# A crystal with a chosen volume per atom among crystals of two elements

This entry searches 10 crystals of two elements for a volume per atom of 31.8 Å³ within 0.9 Å³, calculating one candidate at a time by BLYP in VASP. I list the candidates with their mean atomic mass, which is known in advance.

| candidate | structure | mean atomic mass (u) |
|---|---|---|
| ScAl3 | Cu3Au type | 31.5 |
| MgO2 | Pa-3 | 18.8 |
| YHg | CsCl type | 144.7 |
| BiTe | rock salt | 168.3 |
| Ta3N | P-3m1 | 139.2 |
| AlN | rock salt | 20.5 |
| CaH4 | Pm-3m | 8.8 |
| TaSi2 | P6_422 | 79.0 |
| TiC | WC type | 29.9 |
| TiO | P4/mmm | 31.9 |

Earlier results for crystals of two elements show that those with a higher mean atomic mass mostly have a larger volume per atom, and I use this to guide the choice. Beginning with MgO2, I get 9.9 Å³. Since the result lies below the target, I choose a candidate with a higher mean atomic mass. It is YHg (144.7 u), and the result is 27.2 Å³. Too low. I therefore pick BiTe, whose mean atomic mass is higher at 168.3 u, and obtain 37.4 Å³. The search ends without a match. From the results so far and the rule that guided the search, the wanted crystal should have a mean atomic mass between 144.7 u and 168.3 u, but none of the untried candidates falls in that range. The closest result was that of YHg, at 27.2 Å³.